### Selecting from films that contain nitrogen by minimum direct gap

We search 14 films that contain nitrogen for a minimum direct gap of 1.31 eV. The tolerance is 0.09 eV. Candidates are calculated one after the other with PBEsol in VASP.

Earlier calculations give the mean nearest-neighbour distance of each candidate:

<table>
<tr><th>candidate</th><th>crystal structure</th><th>film</th><th>mean nearest-neighbour distance (Å)</th></tr>
<tr><td>Al2GaN3(010)</td><td>Imm2</td><td>9.4 Å</td><td>1.858</td></tr>
<tr><td>AlBAsN(11-20)</td><td>R3m</td><td>9.8 Å</td><td>1.739</td></tr>
<tr><td>ScAlN2(10-10)</td><td>R-3m</td><td>5.3 Å</td><td>1.902</td></tr>
<tr><td>ScInN2(010)</td><td>C2/m</td><td>6.5 Å</td><td>2.121</td></tr>
<tr><td>Sc5Al3Ga2N10(11-20)</td><td>–</td><td>8 Å, Ga at the surface</td><td>2.046</td></tr>
<tr><td>Ta3N5(001)</td><td>–</td><td>10 Å, Ta at the surface</td><td>1.950</td></tr>
<tr><td>MgSnN2(11-20)</td><td>P3m1</td><td>5.1 Å</td><td>2.006</td></tr>
<tr><td>AlIn2N3(010)</td><td>Imm2</td><td>5.1 Å</td><td>1.965</td></tr>
<tr><td>InAlN2(11-20)</td><td>P3m1</td><td>8.3 Å</td><td>1.919</td></tr>
<tr><td>Li2CN2(100)</td><td>I4/mmm</td><td>5.5 Å</td><td>1.538</td></tr>
<tr><td>Mg3BN3(110)</td><td>P4/mmm</td><td>4.4 Å</td><td>1.752</td></tr>
<tr><td>Al3SbPN(010)</td><td>Cm</td><td>7.3 Å</td><td>2.073</td></tr>
<tr><td>Sc2Al3Ga5N10(11-20)</td><td>–</td><td>8 Å, Sc at the surface</td><td>1.900</td></tr>
<tr><td>InN(110)</td><td>zinc blende</td><td>8.8 Å</td><td>2.116</td></tr>
</table>

Earlier results for films that contain nitrogen show that a larger mean nearest-neighbour distance mostly goes with a smaller minimum direct gap. This guides the choice. We start with ScAlN2(10-10). It gives 0.52 eV. Since this is too low, a crystal with a smaller mean nearest-neighbour distance is taken next: Mg3BN3(110), with a mean nearest-neighbour distance of 1.752 Å, which gives 1.30 eV. This crystal is the one sought, and the search stops.